# Search over biaxial strain in the (0001) plane for a target in-plane stress of GaInAsP (R3m)

The aim was to find the biaxial strain in the (0001) plane that brings the in-plane stress of GaInAsP (R3m) to -0.53 GPa, within 0.10 GPa. I calculated it with PET-OMat-S in UPET. The answer has to come from runs at -1, -0.5, +0.5 and +1 %, as I cannot run at any other setting.

At -1 %, the first run gives -1.23 GPa. The current value is too low. From physics, more stretching needs more tensile stress. The next setting is therefore -0.5 %, and there the value is -0.60 GPa. This is within the tolerance, so I ended the search here.